Calculations with MACE-MPA-0 in MACE 0.3.16 were performed for one candidate at a time, in order to identify among 14 crystals of space group C2/c one whose density is 5.20 g/cm³, within 0.10 g/cm³.

Each candidate's mean atomic mass, known beforehand, is shown below.

```
candidate  mean atomic mass (u)
Na2SnO3                      35
Zr2NbN3                      53
Cu2GeO2                      46
SiSn                         73
ZnGeO3                       37
Sr2ScTaO6                    50
CsBiO2                       93
RbFeS2                       51
Sr2MgPd2                     82
GeSn3                       107
Na2TaNbO6                    42
GeSnO3                       48
ScInSi2O7                    30
YScSi2O7                     27
```

The selection was guided by earlier results for crystals of space group C2/c, in which a higher mean atomic mass is mostly accompanied by a higher density.

For GeSn3, the first candidate, the calculation gave 6.81 g/cm³. The target having been exceeded, Sr2MgPd2 was chosen for its lower mean atomic mass of 82 u. Its calculation gave 5.18 g/cm³. The search was accordingly concluded, this crystal being the one that was looked for.